To find out at which strain along [0001] under uniaxial stress the mean nearest-neighbour distance of Li3AlH6 (R-3) equals 1.7770 Å to within 0.0006 Å, a series of PBE+D3(BJ) calculations was run in SIESTA. Only the settings 0, +1, +2 and +3 % were available for the runs.

The first run, at 0 %, gives 1.7681 Å. Physics gives a clear hint here: stretching a crystal usually moves its atoms apart. With the value too low, the next setting to try was +1 %, and it produced 1.7720 Å. The last two runs give a straight line that meets the target at roughly +2.3 %, and the run at the closest available setting, +2 %, gives 1.7767 Å. Since this result lies within the tolerance, the search was complete after three runs.